## Biaxial strain in the (010) plane needed to reach a target density in Si3Ge2 (Cm)

At which biaxial strain in the (010) plane does the density of Si3Ge2 (Cm) reach 3.661 g/cm³, within 0.008 g/cm³? This is answered here by calculations with PBEsol in GPAW. For this question, results exist at -3, -2, -1 and 0 % only.

The search starts at -2 %, and the value there is 3.708 g/cm³. Because stretching a crystal usually lowers its density, a result that is too high tells us which side to search on. The next run uses 0 % and gives 3.601 g/cm³. From the last two runs, a linear estimate places the target at roughly -1.1 %. The next run is at -1 %, the closest available setting, and yields 3.655 g/cm³. That result is close enough to the target of 3.661 g/cm³, and no further runs are needed.

Each run mentioned above appears in the table below, listed in the order of execution.

| strain (%) | density (g/cm³) |
|---|---|
| -2 | 3.708 |
| 0 | 3.601 |
| -1 | 3.655 |